Search over pressure for Ga2Ge2Se5 (P-3m1): the volume per atom should come to 21.16 Å³ within 0.10 Å³. Calculations: rev-vdW-DF2, CP2K. Calculations can be done at 0, 2, 4 and 6 GPa only.

At 0 GPa the calculation gives 22.72 Å³. Current value: too high. It is known that pressure lowers the volume per atom. This points to 2 GPa as the next setting, and it gives 21.80 Å³.

From a linear estimate, the target lies at about 3.4 GPa. Running the nearest setting, 4 GPa: 21.14 Å³. That lies close enough to the target of 21.16 Å³, and the search stops here after three runs.